We look for the pressure at which HfSi3GeSnN8 (Pm) has a density of 5.25 g/cm³. A deviation of up to 0.01 g/cm³ is accepted. Each run is a PBE calculation with VASP 6.6.1. The list of possible settings is fixed: 0, 1.5, 3, 4.5 and 6 GPa. Runs at other settings are not possible.

At 0 GPa, the first calculation gives 5.22 g/cm³.

The search stands at a value that is too low. It is known that pressure raises the density. Following that, the next setting is 1.5 GPa. It gives 5.27 g/cm³.

No setting reaches the target of 5.25 g/cm³. The results for 0 GPa and 1.5 GPa lie on either side of it. Neither is within the tolerance. The closest is 1.5 GPa, with 5.27 g/cm³. A straight line between the two results reaches the target at about 0.9 GPa.